## Finding the pressure that gives AlMoN2 (P-3m1) a chosen lattice parameter a

Our question concerns AlMoN2 (P-3m1): which pressure yields a lattice parameter a of 2.844 Å within 0.001 Å? We proceed by running PBE calculations in VASP. Calculations are available only at 0, 1.5, 3 and 6 GPa, so the answer has to be one of these settings.

The first run, at 0 GPa, gives 2.850 Å. With the value too high, the relevant fact is that pressure usually shortens the lattice parameters. Accordingly the next run uses 3 GPa, giving 2.839 Å. The linear estimate from the last two runs is about 1.6 GPa. The nearest setting we can use is 1.5 GPa, giving 2.844 Å. That is close enough to 2.844 Å, and the search stops after three runs.